### Progress on matching a set band gap among crystals of two elements

The question for this part of the work was which of 12 crystals of two elements reaches a band gap of 6.61 eV, within 0.20 eV. We answered it with r2SCAN calculations in the unnamed plane-wave code, one candidate after another. Previous calculations provide the shortest interatomic distance for all candidates, which are summarised in the table that follows.

```
candidate,structure,shortest distance (Å)
NaCl,zinc blende,2.67
BiF3,ReO3 type,2.26
GaSb,zinc blende,2.66
Ag2S,antifluorite,2.68
SiO2,P3_221,1.61
AuCl,CsCl type,2.94
SrO,rock salt,2.58
InAs,zinc blende,2.65
YSi,rock salt,2.92
HfO2,P2_1/c,2.04
YP,zinc blende,2.72
PbTe,rock salt,3.27
```

Earlier results for crystals of two elements show that those with a larger shortest interatomic distance mostly have a smaller band gap, and this was used to guide the choice of candidates. A first calculation, for YSi, yielded a band gap of 0.00 eV. As that fell short of the target, HfO2 followed, a crystal with a smaller shortest interatomic distance (2.04 Å), and it gave 4.59 eV. The last two results, joined by a straight line, suggest a shortest interatomic distance of about 1.65 Å. The nearest remaining candidate is SiO2 (1.61 Å), for which we found 6.60 eV. That matches the target of 6.61 eV, and the search was complete.